At which biaxial strain in the (001) plane does ZrHfO4 (Pmmn) attain a mean nearest-neighbour distance of 2.0875 Å, within 0.0020 Å? The question was addressed by a series of PBE calculations in VASP 6.6.1. Only the settings -1.6, -0.8, 0, +0.8 and +1.6 % can be used for the runs.

The first setting tested was -0.8 %, giving 2.0636 Å. As the result is too low and stretching a crystal usually moves its atoms apart, the search was moved accordingly. With 0 %, 2.0715 Å was obtained.

A straight line through the last two runs reaches the target at about +1.62 %. The nearest available setting, +1.6 %, gave 2.0871 Å. With this result inside the tolerance, the search was concluded after three runs.

The sequence of runs is reproduced in the table that follows.

| strain (%) | mean nearest-neighbour distance (Å) |
|---|---|
| -0.8 | 2.0636 |
| 0 | 2.0715 |
| 1.6 | 2.0871 |